A density of 14.970 g/cm³, within 0.010 g/cm³, is targeted for FeW (Cmmm) by varying the strain along [001] under uniaxial stress. All runs were made in VASP with PBEsol. Calculations can be carried out at -2, -1, 0, +1 and +2 % only.

The initial run was done at 0 % and yields 14.898 g/cm³. The value so far is too low. Since stretching a crystal usually lowers its density, the next run uses −2 %, which gives 15.031 g/cm³.

A linear estimate from the last two runs puts the target at about −1.1 %. The closest setting available, −1 %, was used and gives 14.965 g/cm³. With this, the tolerance is satisfied and the search was stopped.